Calculations with PET-MAD-S 1.6 in UPET are used to find the strain along [1-100] under uniaxial stress at which the mean nearest-neighbour distance of AlGa2In2As5 (R3m) equals 2.486 Å to within 0.001 Å. Only the settings -2, -1, 0, +1 and +2 % were available for the runs.

A first run is made at 0 % and gives 2.491 Å.

It is known that stretching a crystal usually moves its atoms apart. With the present value too high, the next run therefore uses -1 %, which yields 2.486 Å.

Since this result is close enough to the target of 2.486 Å, the search ends.